We seek, among 11 crystals of space group P4/mmm, one whose volume per atom is 22.7 Å³ within 0.9 Å³, calculating the volume per atom of one candidate at a time with PBEsol in VASP.

The table gives the known mean atomic mass of each candidate.

```
candidate   mean atomic mass (u)
Hf2VNi                     116.7
CaZnGe2O6                   34.7
Cs2InAuBr6                 105.7
Y6AlGaC2                    65.4
K2TaVO6                     40.6
Cd2AgH3O                    50.2
CsRbPb2I6                  139.4
Ru2WMo                     120.5
NbCrN2                      43.2
LaLuS2                      94.5
InCu2Sb                     90.9
```

Trend for crystals of space group P4/mmm from earlier results: higher mean atomic mass, mostly larger volume per atom. The candidates are chosen accordingly. First, Cs2InAuBr6. Result: 32.7 Å³. The result exceeds the target. Next: Y6AlGaC2, whose mean atomic mass is lower (65.4 u). Result: 22.4 Å³. This crystal is the one sought, and the search ends.